At which biaxial strain in the (0001) plane does the minimum direct gap of WMoSe2S2 (P-6m2) come to 0.9 eV, within 0.1 eV? This was determined from optB88-vdW calculations performed in Quantum ESPRESSO. The crystal structures used in these calculations had previously been relaxed with PBE+D3(BJ). Runs are available at -3, -1.5, 0 and +1.5 % and at no other settings.

The first run was performed at 0 % and gave 0.7 eV. The result lies below the target. To establish the trend, a second point was calculated at -3 %, giving 1.1 eV.

A straight line through the last two points reaches the target at about -1.5 %. The nearest available setting is -1.5 %, which gave 0.9 eV. With this value inside the tolerance, the search was concluded.